We want to find the strain along the line at right angles to a shortest lattice vector under uniaxial stress at which WMoS4 (single layer) has a band gap of 2.36 eV, give or take 0.01 eV. To find it, we run GLLB-SC calculations in GPAW. The crystal structures had been relaxed beforehand with PBEsol. The available settings are limited to 0, +1, +2 and +3 %.

At 0 %, the first calculation yields 2.47 eV. The value from the first run, made at one end of the range of settings, is too high. The remaining candidates all lie on one side of it. Taking +2 % next, we get 2.36 eV. This is close enough to the target, and no further runs are needed.